We want to find the biaxial strain in the (0001) plane at which Pb2TeS (R-3m) has a density of 7.72 g/cm³, to within 0.02 g/cm³. The calculations use PBE in Quantum ESPRESSO. Calculations can be done at -1.5, 0, +1.5 and +3 % and at no other settings.

Starting at +1.5 %, we obtain 7.60 g/cm³.

So far the result is too low. We know that stretching a crystal usually lowers its density. That points us to 0 %, and this run gives 7.71 g/cm³. That is within the tolerance, so the search ends here after two runs.